Candidates are calculated one after another until one has a density of 4.729 g/cm³, within 0.090 g/cm³. The pool holds 11 crystals of four elements. The method is Stillinger-Weber in LAMMPS 22 Jul 2025.

The following table lists each candidate with its mean atomic mass.

| candidate | structure | mean atomic mass (u) |
|---|---|---|
| Cd3HgTe2S2 | P3m1 | 107.14 |
| Cd8Te6SeS | Pmm2 | 110.99 |
| ZnCd5Se4S2 | R3 | 83.95 |
| Cd5HgSe2S4 | P3m1 | 87.40 |
| Cd2Hg6SeS7 | Cm | 108.23 |
| Zn2Cd9HgS12 | Cm | 71.99 |
| CdHgTeSe | R3m | 129.89 |
| ZnCd3SeS3 | Pm | 72.22 |
| Zn2CdSeS2 | Imm2 | 64.38 |
| Zn3Cd2HgS6 | P3m1 | 67.83 |
| ZnHg4Te4Se | R3m | 145.71 |

Among crystals of four elements, a higher mean atomic mass mostly goes with a higher density. This rule comes from earlier results. It is used to pick the next candidate. First, Zn3Cd2HgS6 is calculated. It gives 5.074 g/cm³. The value is too high. The search moves to a lower mean atomic mass. For Zn2CdSeS2, with 64.38 u, the result is 4.786 g/cm³. This crystal meets the target of 4.729 g/cm³. The search ends here.